**Locating the biaxial strain in the (11-20) plane at which B2SbAs (R3m) attains a given c-axis lattice thermal conductivity at 300 K**

At what biaxial strain in the (11-20) plane does the c-axis lattice thermal conductivity at 300 K of B2SbAs (R3m) reach 124.59 W/(m K), within 3.00 W/(m K)? We answer this with PET-MAD-S 1.6 calculations in UPET. Runs are limited to 0, +1.5, +3 and +4.5 %, and no intermediate settings are available.

Starting at +1.5 %, we obtain 146.42 W/(m K). This is too high, and a single run does not show which way to go, so a second run is made at +4.5 %. It gives 96.54 W/(m K). The last two results define a straight line that meets the target at about +2.8 %. At +3 %, the nearest setting available, the value is 124.59 W/(m K). The result is within the tolerance of the target value, so no further runs are needed.